## Adjusting biaxial strain in the (100) plane to set the volume per atom of MgZnSe2 (P-4m2)

The aim is to find the biaxial strain in the (100) plane at which the volume per atom of MgZnSe2 (P-4m2) equals 24.62 Å³ to within 0.02 Å³. Calculations were performed with PET-MAD-S 1.6 in UPET 0.3.1. The computed settings are restricted to -0.5, 0, +0.5 and +1 %.

The search starts at 0 %, with a result of 24.47 Å³. It is known that stretching a crystal usually gives it more volume. As the value so far is too low, the next run used +0.5 % and yielded 24.62 Å³. This is within the tolerance, and the search ends after two runs.